The lattice parameter a of Ga2AsP (R3m) as a function of pressure: locating the target

For Ga2AsP (R3m), we are looking for the pressure that gives a lattice parameter a of 3.9255 Å within 0.0020 Å. Each run is a CHGNet 0.3.0 calculation in the chgnet package. For now, the set of settings we can run is limited to 0, 0.5, 1, 1.5 and 2 GPa.

At 0 GPa, the starting point, the result is 3.9414 Å.
So far the result is too high. Since pressure usually shortens the lattice parameters, we moved to 1 GPa next, and that gave 3.9159 Å.
Drawing a straight line through the last two results puts the target near 0.62 GPa. We ran the closest available setting, 0.5 GPa, and got 3.9267 Å.
This is close enough to the target of 3.9255 Å, and we stop after three runs.